I wanted to find the biaxial strain in the (001) plane at which BaTiO3 (cubic perovskite) has a mean nearest-neighbour distance of 2.1225 Å, give or take 0.0040 Å, and used PBEsol in Quantum ESPRESSO to get there. My runs are limited to -4.5, -3, -1.5 and 0 %, with nothing in between.

At 0 % the first calculation gives 2.1540 Å. The result so far is too high, and stretching a crystal usually moves its atoms apart. That points to −1.5 %, and the run there gave 2.1321 Å. The change was in the right direction, just too small, so the next run was at −3 %, which gives 2.1105 Å. Between the neighbouring settings −3 % and −1.5 %, the result crosses 2.1225 Å, yet both miss the tolerance. The best I have is −1.5 %, at 2.1321 Å. If you draw a straight line between the two, it reaches 2.1225 Å at about −2.2 %.